### The minimum optical phonon frequency across crystals of space group Cm and the search for a target value

Among 11 crystals of space group Cm, we look for a minimum optical phonon frequency of 38 cm⁻¹, allowing a tolerance of 2 cm⁻¹. The minimum optical phonon frequency is computed with MACE-MPA-0 in MACE, one candidate at a time.

The table below lists the volume per atom of the candidates, as obtained in earlier calculations.

```
candidate   volume per atom (Å³)
Zn5FeO6                    12.56
Cd6SeS5                    26.93
Zn2SnTe2Se                 31.38
Al2Ga3InP6                 21.79
AlGa2In3N6                 13.56
HfTaNb5N7                  11.21
V5P4Br4                    19.90
TiMoH                      11.63
Si5Sn2Pb                   26.13
GaIn4Sb4N                  29.58
Si3Ge3Sn2                  24.72
```

In crystals of space group Cm, as earlier results show, those with a larger volume per atom mostly have a lower minimum optical phonon frequency. The search is directed accordingly. For Zn2SnTe2Se, the first candidate, the minimum optical phonon frequency comes out as 18 cm⁻¹. With the result below the target, we continue with Cd6SeS5, whose volume per atom is smaller at 26.93 Å³. It gives 37 cm⁻¹. This crystal matches the target of 38 cm⁻¹ within the tolerance and is the one that was looked for.